The task is to bring the mean nearest-neighbour distance of AlInO3 (R3) to 1.9590 Å, within 0.0010 Å, by changing the biaxial strain in the (0001) plane. Each run is an LDA calculation in SIESTA. Only a fixed set of settings can be used. These are 0, +0.75, +1.5 and +2.25 %.

The first setting is 0 %. It gives 1.9411 Å. With the value too low, and knowing that stretching a crystal usually moves its atoms apart, we choose +1.5 %. This run gives 1.9586 Å. We have reached the target. The setting is +1.5 %, and the value is 1.9586 Å.